A target density among crystals that contain oxygen

We search 11 crystals that contain oxygen for a density of 2.4 g/cm³, with a tolerance of 0.1 g/cm³. Candidates are calculated one by one using rigid-ion Morse in LAMMPS 22 Jul 2025. The mean atomic mass needs no new calculation. Its values for all candidates are:

| candidate | structure | mean atomic mass (u) |
|---|---|---|
| Ti2GeSnO8 | P3 | 34.59 |
| ScAl3O6 | R32 | 22.19 |
| TiSiSnO6 | P1 | 32.30 |
| MgCoO2 | Cm | 28.81 |
| Ca2Zn3O5 | R3m | 35.63 |
| MgTiO3 | Pnma | 24.03 |
| ZrSnO4 | Pmma | 45.66 |
| Mg2SiGeSn2O10 | Cm | 34.17 |
| Li2Si2O5 | Ccc2 | 16.67 |
| ZrSnO4 | Pmmm | 45.66 |
| BaAl2Si2O8 | P-3 | 28.88 |

Among crystals that contain oxygen, a higher mean atomic mass has mostly gone with a higher density in earlier results. The search uses this to choose candidates. Starting with ZrSnO4 (Pmma), we get 6.1 g/cm³. Since the value is above the target, the next choice is Li2Si2O5, whose mean atomic mass is lower at 16.67 u. The result is 2.4 g/cm³. This crystal meets the target of 2.4 g/cm³, and the search stops here.